**Finding the share of Se replaced by Te that gives ZnSe (zinc blende) a target Debye temperature**

The task is to find the share of Se replaced by Te at which ZnSe (zinc blende) has a Debye temperature of 240 K, within 2 K. Calculations with PBEsol in VASP provide the answer. Only the settings 0, 25, 50, 75 and 100 % are available for runs.

Run one uses 0 % and returns 275 K. The first value is too high, and the setting behind it already lies at the edge of the range. The remaining candidates all lie on one side, and 25 % comes next. It yields 260 K. Drawing a straight line through the last two results puts the target near 58 %. The run at 50 %, the nearest setting, gives 241 K. With this result the search is complete.

For reference, the table below repeats each run from this section in the order in which it was performed.

| share replaced (%) | elastic Debye temperature (K) |
|---|---|
| 0 | 275 |
| 25 | 260 |
| 50 | 241 |